At which biaxial strain in the (100) plane does the band gap of BeO (P4_2/mnm) come to 6.926 eV, to within 0.020 eV? Calculations with PBEsol in VASP 6.6.1 are used to find out. Settings other than 0, +1, +2 and +3 % cannot be run.

A first calculation at 0 % yields 7.051 eV. Because the first run was made at an end setting and gave a value above the target, the search can continue on one side only. The next run uses +2 % and gives 6.788 eV.

A linear estimate from the last two points puts the target near +1.0 %. The run at +1 %, the closest available setting, gives 6.928 eV. This is within the tolerance, and the search ends.